## Finding the strain along [001] under uniaxial stress that gives Sm3InN (Pm-3m) a target density

This page tracks a search for the strain along [001] under uniaxial stress that brings the density of Sm3InN (Pm-3m) to 7.64 g/cm³ within 0.01 g/cm³, with each run done in VASP 6.6.1 at the PBE level. Only the settings -0.75, 0, +0.75 and +1.5 % are available for runs, so the search is limited to these.

The search begins at 0 %, where the value is 7.67 g/cm³.

Our current value is too high. Physics points the way here: stretching a crystal usually lowers its density. Following that, we moved to +1.5 % and obtained 7.61 g/cm³.

A straight line through the last two runs reaches the target at about +0.75 %. The nearest available setting is +0.75 %, and it gives 7.64 g/cm³.

That is close enough to the target of 7.64 g/cm³, and no further runs are needed.